Crystals of space group R-3m that contain nitrogen: selection by band gap

Calculations with PW91 in GPAW are made for one candidate after another, to find which of 9 crystals of space group R-3m that contain nitrogen has a band gap of 3.55 eV within 0.10 eV. The structures used were those relaxed previously with PBE, a separate method.

Known values of the mean atomic mass for the candidates are as follows.

```
candidate  mean atomic mass (u)
MgSnN2                    42.76
CaCN2                     20.03
ScGaN2                    35.67
NbMoN2                    54.22
SiGe5N8                   35.95
Li4IN                     28.11
Ba2N                      96.22
ZrNbN2                    53.04
MgCN2                     16.08
```

Previous calculations on crystals of space group R-3m that contain nitrogen show a tendency for the band gap to be smaller when the mean atomic mass is higher, and this informs the selection.

Starting with NbMoN2, the result is 0.00 eV. The value lies below the target. The next candidate has a lower mean atomic mass: CaCN2, at 20.03 u, which gives 3.61 eV. This crystal is the one sought, and the search ends here.